The target is a phonon-limited resistivity at 300 K of 19.10 μΩ cm for NbN (NiAs type), within 0.06 μΩ cm. The setting to vary is the biaxial strain in the (0001) plane. Each run uses r2SCAN in the unnamed code. We can run the calculation at -2.4, -1.2, 0, +1.2 and +2.4 % only.

First run: 0 %. Result: 18.12 μΩ cm.

The result is too low. To find which way to go, the next run is at +1.2 %. It gives 18.44 μΩ cm.

The last two runs give a straight line. It reaches the target at about +3.7 %. We run at +2.4 %, the nearest setting, and get 19.07 μΩ cm.

This is within the tolerance of the target value. We stop here after three runs.